The band gap of Ge2CO2 (I-4m2) is to reach 1.430 eV, within 0.010 eV, by choice of the number of layers. Runs use PBE+D3(BJ) in GPAW. The available settings are limited to 1, 2, 3 and 5 layers.

The first run, at 1 layer, gives 1.671 eV. The result of the first run, made at an end of the range, is too high. Only settings on one side are left, and 2 layers comes next, giving 1.539 eV.

The step moved toward the target but fell short. At 3 layers the result is 1.482 eV. Going further, to 5 layers, gives 1.434 eV. That meets the target: 5 layers, with 1.434 eV.